Finding the strain along [11-20] under uniaxial stress that gives LaH2F (P6/mmm) a chosen mean nearest-neighbour distance

At which strain along [11-20] under uniaxial stress does the mean nearest-neighbour distance of LaH2F (P6/mmm) come to 2.358 Å, within 0.002 Å? This is answered with r2SCAN in the unnamed plane-wave code. Runs are available only at -3, -2, -1 and 0 %.

Starting at 0 %, the value is 2.370 Å. The result so far is too high. Since stretching a crystal usually moves its atoms apart, the next setting is -1 %. It gives 2.359 Å. This meets the target of 2.358 Å within the tolerance. The search is complete.